Reaching a target volume per atom for AlB2N3 (P6_3/mmc) by adjusting the pressure

The target is a volume per atom of 9.99 Å³ for AlB2N3 (P6_3/mmc). A deviation of up to 0.10 Å³ is acceptable. We change the pressure and calculate with SevenNet-l3i5+D3(BJ) in SevenNet. Keep in mind that only a few settings are available. They are 0, 1.5, 3 and 6 GPa.

First we try 0 GPa. We obtain 11.35 Å³.

The current value is too high. Here the physics helps, since pressure lowers the volume per atom. The next setting is therefore 3 GPa. It gives 10.01 Å³.

3 GPa is the answer. It gives 10.01 Å³, which meets the target of 9.99 Å³. This took two runs.